The aim of this part of the work was to locate the biaxial strain in the (001) plane for which the maximum zone-centre phonon frequency without LO shift of AlGa2As2P (I-4m2) equals 367.3 cm⁻¹ within a tolerance of 1.0 cm⁻¹. The calculations were carried out with PBE in VASP 6.6.1. Since runs are possible only at 0, +1, +2 and +3 %, the answer is restricted to these values.

Starting at 0 %, we obtain 377.1 cm⁻¹. With the first run at the edge of the range giving too high a value, the search could continue in one direction only, and the run at +1 % then gave 370.8 cm⁻¹.

From a linear estimate through the previous two runs, the target should lie at about +1.6 %. The closest setting that can be used is +2 %, and it gives 364.6 cm⁻¹. The search ended without a suitable setting. The results for the neighbouring settings +1 % and +2 % bracket the target of 367.3 cm⁻¹, but neither lies within the tolerance. The closer of the two is +2 %, at 364.6 cm⁻¹, and linear interpolation between them places the target at about +1.6 %.